The task is to identify, among 11 crystals of space group C222, a crystal whose band gap equals 1.151 eV within 0.200 eV. Calculations are performed with HSE06@PBE in GPAW for one candidate at a time. The structures used here were not relaxed in the present calculations but had previously been relaxed with r2SCAN.

To guide the search, we use the mean atomic mass, which is known for each candidate and is shown below.

```
candidate  mean atomic mass (u)
WMo2Sn6                     121
ZrHf2O6                      60
In6AsP5                      77
Al2GaN3                      28
Al5InP6                      36
Si2SnO6                      30
ZnBe2H6                      10
ZrSi2O6                      27
Cd2TeSe                     108
Ga2InN3                      49
AlGa5P6                      47
```

Since earlier results for crystals of space group C222 show a smaller band gap mostly accompanying a higher mean atomic mass, this relation serves as a guide in the search.

For Ga2InN3, with which the search opens, the result is 1.811 eV. The result is above the target, so we continue with ZrHf2O6, a candidate with a higher mean atomic mass (60 u), and obtain 6.076 eV. With ZrHf2O6 the value moved in the wrong direction, so the mean atomic mass alone does not decide the result. Nevertheless, the search is continued. Because the last result is too high, we move to WMo2Sn6, whose mean atomic mass of 121 u is higher. The calculation yields 0.555 eV. By a straight line through the last two results, the target lies near a mean atomic mass of 114 u. Cd2TeSe comes closest among the rest (108 u) and gives 1.220 eV. This crystal thus meets the target within the tolerance, which concludes the search after four runs.